The 17 candidates are crystals that contain boron, and the aim is a minimum direct gap of 0.55 eV within 0.10 eV. Calculations use LDA in Quantum ESPRESSO, one candidate per run. Relaxation of the structures was done earlier, with rev-vdW-DF2, a different method. For guidance, the already known mean atomic mass of every candidate is tabulated below.

```
candidate         mean atomic mass (u)
AlB5P2N4 (Cm)                    16.58
ScB2N3 (R-3c)                    18.10
Al3B3PN5 (P3m1)                  17.87
AlB5N6 (Pm)                      13.76
BN (P-6m2)                       12.41
AlBN2 (P-6m2)                    16.45
B6PN5 (R32)                      13.82
AlB5P6 (Pm)                      22.24
InB7N8 (Cmm2)                    18.91
AlB2N3 (R-3c)                    15.10
AlB3N4 (P-6m2)                   14.43
InBN2 (Pmmn)                     38.41
AlBN2 (Pmma)                     16.45
AlBN2 (C2/m)                     16.45
AlGa3B2N6 (Amm2)                 28.48
YGa2BN4 (P3m1)                   36.90
BN (P6_3/mmc)                    12.41
```

The choice was guided by earlier results for crystals that contain boron: where the mean atomic mass is higher, the minimum direct gap is mostly smaller.

1. The first candidate is AlBN2 (P-6m2), with a minimum direct gap of 2.32 eV.
2. The result is too high, so a crystal with a higher mean atomic mass is taken next: AlGa3B2N6, with 28.48 u. It gives 2.05 eV.
3. To bring the result down, InBN2 is calculated next, with a higher mean atomic mass of 38.41 u. It gives 0.57 eV.

This crystal meets the target. The search was completed in three runs.